CdTe (zinc blende): finding the thickness of a film with (110) faces that gives a chosen electron affinity

The aim here is to find the thickness of a film with (110) faces that gives CdTe (zinc blende) an electron affinity of 3.46 eV, within 0.03 eV. I ran the calculations with PBE in VASP. Runs can be done at 4.7, 7, 9.4 and 11.7 Å and at no other setting.

At 9.4 Å, the first run gave 3.91 eV. The value is too high, and one run alone does not show the direction. A second run at 7 Å gave 3.81 eV. Since the last step helped but fell short, I moved on to 4.7 Å, which gave 3.45 eV. Since this lies within the tolerance, no further runs were needed. The search took three runs in total.